Adjusting pressure to reach a chosen volume per atom in Rb2CuSbCl6 (P-3m1)

Target: a volume per atom of 23.08 Å³ for Rb2CuSbCl6 (P-3m1), within 0.20 Å³. To get there, the pressure is changed and each run is calculated in SIESTA 5.4.2 with PBEsol. We can set up runs at 0, 1.5, 3, 4.5 and 6 GPa and at no other setting.

First run at 0 GPa: 26.19 Å³. So far the value is too high. Known from physics: pressure lowers the volume per atom. Next run uses 3 GPa and gives 23.84 Å³. Straight-line estimate: 4.0 GPa. The run at 4.5 GPa, nearest to it, yields 23.05 Å³. This meets the target of 23.08 Å³. Search ends.